## Selection from aluminium vacancies in crystals that contain cobalt by defect formation energy

The aim was to find which of 9 aluminium vacancies in crystals that contain cobalt had a defect formation energy of 2.4 eV, within 0.1 eV. The defect formation energy was calculated for one candidate at a time with MACE-MPA-0 in MACE 0.3.16. The candidates, with their maximum shift of a host atom from earlier calculations, were as follows.

```
candidate,crystal structure,defect,max. shift of a host atom (Å)
Al5Co4Pt,P4/mmm,"Al vacancy (site 1 of 3), cell of 39 atoms",0.062
Al2CoRh,P4/mmm,"Al vacancy, cell of 31 atoms",0.071
AlCo,CsCl type,"Al vacancy, cell of 31 atoms",0.035
Al3CoRu2,Cmmm,"Al vacancy (14-fold site), cell of 23 atoms",0.111
Al4CoNiRu2,R-3m,"Al vacancy (8-fold site), cell of 31 atoms",0.081
TiAl2Co3,Pmma,"Al vacancy (site 1 of 2), cell of 23 atoms",0.055
Al3Co,P4/mmm,"Al vacancy (13-fold site), cell of 31 atoms",0.080
Al4CoRu,R-3m,"Al vacancy (10-fold site), cell of 23 atoms",1.139
TiAl2CoNi2,Amm2,"Al vacancy (next to 4 Al, 4 Co, 4 Ni and 2 Ti), cell of 23 atoms",0.122
```

For aluminium vacancies in crystals that contain cobalt, a larger maximum shift of a host atom had mostly gone with a lower defect formation energy in earlier results, and this was used to decide which candidate to try.

The search began with the Al vacancy in Al5Co4Pt, which gave 3.2 eV. The result was too high. Next came the Al vacancy in TiAl2CoNi2, with a larger maximum shift of a host atom of 0.122 Å, which gave 2.6 eV. This was too high, so a crystal with a larger maximum shift of a host atom came next: the Al vacancy in Al4CoRu, whose maximum shift of a host atom was 1.139 Å. It gave 2.1 eV. Across three runs, the best result was 2.6 eV, obtained for the Al vacancy in TiAl2CoNi2. The results and the rule guiding the search indicated that the wanted crystal should have a maximum shift of a host atom between 0.122 Å and 1.139 Å. Since no untried candidate lay in that range, the search was ended there.